# Finding the biaxial strain in the (0001) plane that gives Ti3SiC2 (P6_3/mmc) a chosen mean nearest-neighbour distance

The task is to find the biaxial strain in the (0001) plane at which the mean nearest-neighbour distance of Ti3SiC2 (P6_3/mmc) reaches 2.24 Å, within 0.01 Å. Calculations with PBE in VASP answer it. The search is limited to -3, -1.5, 0, +1.5 and +3 %. Runs cannot be made at any other setting.

At 0 %, the first calculation gives 2.21 Å. The value so far is too low. It is known that stretching a crystal usually moves its atoms apart. The next setting is therefore +1.5 %. It gives 2.22 Å. A straight line through the last two runs reaches the target at about +4.5 %. The nearest available setting is +3 %. It gives 2.24 Å. The result meets the target of 2.24 Å within the tolerance. The search stops after three runs.